### Finding the share of Ti replaced by Ta that gives Ti2ZnSi (Pmmm) a chosen mean nearest-neighbour distance

Which share of Ti replaced by Ta gives Ti2ZnSi (Pmmm) a mean nearest-neighbour distance of 2.722 Å, to within 0.004 Å? PBEsol runs in VASP settle this. The accessible settings are limited to 0, 25, 50, 75 and 100 %.

The search starts at 25 %, which gives 2.712 Å. The result falls short of the target. A second run, at 75 %, shows the direction and gives 2.742 Å. Drawing a straight line through the last two results puts the target near 42 %. The run at 50 %, the nearest setting, gives 2.734 Å. Neither 25 % nor 50 %, which are neighbours, gives a result within the tolerance of the target, although 2.722 Å lies between their results. The best is 25 % at 2.712 Å. Interpolating linearly gives about 36 % for the target.